We seek the pressure for which the phonon-limited electron mobility at 300 K of Si (diamond) equals 1501.7 cm²/(V s) within 8.0 cm²/(V s). The calculations are done with PBEsol using Quantum ESPRESSO. For the mobility, the bands were fitted to HSE06 in VASP, and the electron–phonon couplings come from a GGA in Quantum ESPRESSO. The set of possible settings was limited to 0, 1, 2 and 4 GPa.

We begin at 4 GPa. The result is 1583.1 cm²/(V s). Since the first setting lies at one end of the range, a result that is too high leaves only one side open. The search moves to 1 GPa. This run gives 1524.8 cm²/(V s). By a linear estimate, the target lies at roughly -0.2 GPa. The run is made at 0 GPa, the nearest available setting. It returns 1486.4 cm²/(V s). Between 0 GPa and 1 GPa there is no further setting to try. The target of 1501.7 cm²/(V s) falls between their results, yet neither is close enough. Of the two, 0 GPa comes closest with 1486.4 cm²/(V s). A straight line through both results crosses the target at roughly 0.4 GPa.

The following table repeats each run from the text above in sequence.

```json
[
  {"pressure (GPa)": 4, "electron mobility at 300 K (cm²/(V s))": 1583.1},
  {"pressure (GPa)": 1, "electron mobility at 300 K (cm²/(V s))": 1524.8},
  {"pressure (GPa)": 0, "electron mobility at 300 K (cm²/(V s))": 1486.4}
]
```